Searching among crystals of four elements for a prescribed minimum direct gap

Calculations with Quantum ESPRESSO, using WC, are performed candidate by candidate in order to find which of 14 crystals of four elements has a minimum direct gap of 2.61 eV, within 0.08 eV. Structural relaxation had been carried out in advance with LDA. The candidates, together with their mean atomic mass, already known, are set out below.

```
candidate    structure  mean atomic mass (u)
Sr2HfTiO6         Amm2                 49.76
La2BrNF2         P-6m2                 68.29
AlGa3SbAs3        Pmm2                 72.83
BaCaTi2O6        Fm-3m                 36.91
Na2H2SO             Pm                 16.01
Mg3Cd4HgSe8         Pm                 84.68
Al2GaInO6           Cm                 33.45
BaTi2PbO6        Fm-3m                 53.63
Y2BrNF2          P-6m2                 51.62
Cs2Zn3TeN2      P6/mmm                 77.20
BaSrTi2O6        Fm-3m                 41.67
Ga2Cd3SiO8          Cm                 45.20
Ba2ZrTiO6       P4/mmm                 50.97
AlGa3SbP3         Pmm2                 56.35
```

Among crystals of four elements, a higher mean atomic mass has generally gone together with a smaller minimum direct gap in earlier results. The search makes use of this. For La2BrNF2, the first crystal calculated, the minimum direct gap is 1.89 eV. This is too low, so a crystal with a lower mean atomic mass is taken next: BaTi2PbO6, whose mean atomic mass is 53.63 u. It gives 2.01 eV. To raise the result, a candidate with a lower mean atomic mass is needed, and Ga2Cd3SiO8 (45.20 u) is calculated next, giving 0.76 eV. The result for Ga2Cd3SiO8 has moved away from the target, contrary to the rule of thumb, so the mean atomic mass is evidently not all that matters. The search continues nonetheless. As the result falls short of the target, the next candidate should have a lower mean atomic mass. Na2H2SO, with 16.01 u, yields 3.30 eV. The value lies above the target, and Al2GaInO6, whose mean atomic mass of 33.45 u is higher, is tried next. The result is 2.65 eV. As the value lies within the tolerance of the target, this crystal is the one sought, found after five runs.